For NaInO (P4/mmm), we seek the biaxial strain in the (110) plane giving a Fermi velocity of 5.16 ×10⁵ m/s, with a tolerance of 0.01 ×10⁵ m/s, from PBE calculations carried out in CP2K 2026.2. Calculations are available only at 0, +0.75, +1.5 and +2.25 %.

We begin at 0 %, which gives 5.32 ×10⁵ m/s. The first run sat at the edge of the available settings and exceeded the target. The search therefore moved inward to +1.5 %, where the result was 5.24 ×10⁵ m/s.

The last step moved in the right direction but not far enough, so the next run is at +2.25 %, further on. It gives 5.16 ×10⁵ m/s. The target of 5.16 ×10⁵ m/s is thus met within the tolerance, and the search stops here.

The runs described above are listed below in the order in which they were made.

```
strain (%),mean Fermi velocity (×10⁵ m/s)
0,5.32
1.5,5.24
2.25,5.16
```